The question for Sr2HfSnO6 (P4/mmm) is at which pressure its minimum direct gap reaches 5.05 eV, within 0.05 eV. We answer it with HSE06@PBE calculations in GPAW. We did not relax the structures with the same method. They had been relaxed with PBE before these calculations. Only the settings 0, 4, 8 and 16 GPa are available for runs.

At 0 GPa, the starting point, the result is 4.50 eV.

The first run already used the setting at the end of the range, and its value came out too low. Only settings on one side remain, so the next run used 4 GPa, which gave 4.79 eV.

A linear estimate from the two most recent runs gives about 7.6 GPa. The nearest available setting is 8 GPa, which yields 5.05 eV.

The value is within the tolerance, and we stopped the search at this point, after three runs in total.

All runs mentioned above appear in the table below, in the same order in which they were made.

```
pressure (GPa)  minimum direct gap (eV)
0                                  4.50
4                                  4.79
8                                  5.05
```